Searching among crystals that contain gallium for a chosen effective hole mass

Here the search runs over 15 crystals that contain gallium: the aim is an effective hole mass of 0.531 mₑ, within 0.050 mₑ, and each candidate is calculated on its own with r2SCAN in VASP.

The minimum direct gap of every candidate is known from earlier calculations and is listed here.

| candidate | structure | minimum direct gap (eV) |
|---|---|---|
| Ga3AsP2 | Imm2 | 1.8 |
| NaGaSe2 | R-3m | 1.3 |
| GaIn4B3N8 | P3m1 | 0.4 |
| YScGa2N4 | I-4 | 3.2 |
| Ga2InP3 | P3m1 | 1.4 |
| GaIn4BN6 | P3 | 0.6 |
| AlGa2In3Sb6 | Cm | 0.3 |
| AlGaIn2As4 | P-42m | 0.7 |
| ScGa3N4 | Pm | 2.6 |
| Li4AlGa3O8 | P1 | 4.4 |
| GaIn4P5 | R3m | 0.9 |
| Ga2InAs2P | I-4m2 | 0.8 |
| Ga2In2AsP3 | Pm | 0.7 |
| AlGa3InAs4P | Cm | 1.0 |
| Al2GaB2As5 | Imm2 | 0.7 |

Earlier results for crystals that contain gallium show that those with a larger minimum direct gap mostly have a larger effective hole mass as well, which helps to guide the choice.

Beginning with Ga2InP3, we obtain an effective hole mass of 0.234 mₑ. The last result is too low. Going to a larger minimum direct gap means Ga3AsP2, with 1.8 eV, and its result is 0.195 mₑ. Ga3AsP2 goes the wrong way, which shows that the minimum direct gap alone does not decide the outcome. The search continues. Since the value is below the target, a crystal with a larger minimum direct gap comes next. ScGa3N4, whose minimum direct gap is 2.6 eV, yields 0.559 mₑ. This is the crystal being sought, so the search ends here.